### Screening crystals that contain gallium by band gap

The target is a band gap of 1.4 eV, with a tolerance of 0.1 eV. We compute candidates from 15 crystals that contain gallium one after the other, using PBEsol+D3 in SIESTA 5.4.2.

The following table gives the mean nearest-neighbour distance of the candidates, as obtained in earlier calculations.

| candidate | structure | mean nearest-neighbour distance (Å) |
|---|---|---|
| GaInSbP | Pm | 2.52 |
| GaN | wurtzite | 1.95 |
| GaIn2Sb3 | Imm2 | 2.71 |
| Ga3AlAs4 | Cm | 2.45 |
| AlGa3P4 | P-4m2 | 2.36 |
| Al2GaAs3 | I-4m2 | 2.46 |
| GaIn3Se4 | P3m1 | 2.61 |
| Ga3SbAsP | Cm | 2.42 |
| AlGaIn2Se6 | P-6m2 | 2.57 |
| GaAl3N4 | P-43m | 1.90 |
| GaAgTe2 | I-42d | 2.65 |
| GaIn3Sb2As2 | P-4m2 | 2.66 |
| AlGaTl2Se4 | I-42m | 2.63 |
| GaAlAs2 | P3m1 | 2.45 |
| GaIn3Bi2As2 | P-4m2 | 2.69 |

Among crystals that contain gallium, a larger mean nearest-neighbour distance has mostly gone together with a smaller band gap in earlier results, and the search makes use of this. For AlGaIn2Se6, the first candidate, we obtain a band gap of 0.0 eV. This is too low, so we take a crystal with a smaller mean nearest-neighbour distance next: AlGa3P4, whose mean nearest-neighbour distance is 2.36 Å. It gives 1.5 eV. The value meets the target of 1.4 eV within the tolerance, so this crystal is the one we want.